I want the mean nearest-neighbour distance of AlNi (CsCl type) to come to 2.673 Å, within 0.010 Å, and I search for the share of Ni replaced by Ag that achieves this with r2SCAN calculations in VASP 6.6.1. For this exercise, runs are possible at 0, 25, 50, 87.5 and 100 % only.

At 25 %, the first result is 2.551 Å. The result falls short of the target, and a single run gives no direction. I therefore try 0 %, which yields 2.478 Å. The linear estimate from the last two runs is about 67 %. I use 50 %, the nearest available setting, which gives 2.618 Å. By a straight line through the two most recent points, the target lies at about 70 %. At 87.5 %, the closest setting I can use, I get 2.667 Å. That is close enough to 2.673 Å, and the search ends.

For reference, I collect every run from the steps above in the following table, in the order in which they were made.

```
share replaced (%)  mean nearest-neighbour distance (Å)
25                                                2.551
0                                                 2.478
50                                                2.618
87.5                                              2.667
```